**Finding the biaxial strain in the (001) plane at which In6As4PN (Pmm2) reaches a given strain normal to the plane**

Our task is to locate the biaxial strain in the (001) plane that brings the strain normal to the plane of In6As4PN (Pmm2) to -2.9 %, within 0.3 %, by means of PET-OMat-S calculations in UPET 0.3.1. Calculations are available only at the following settings: -2.4, -1.2, +1.2 and +2.4 %.

We begin at -1.2 %, which yields 1.3 %. As the value found so far is too high and a crystal that is stretched in a plane usually gets thinner across it, the search continues with +1.2 %. The result at this setting is -1.4 %. From a linear estimate based on the last two runs, the target should be reached at about +2.5 %. The run at +2.4 %, the nearest possible setting, gives -2.8 %. The result is within the tolerance, so the target of -2.9 % is met and no further runs are needed.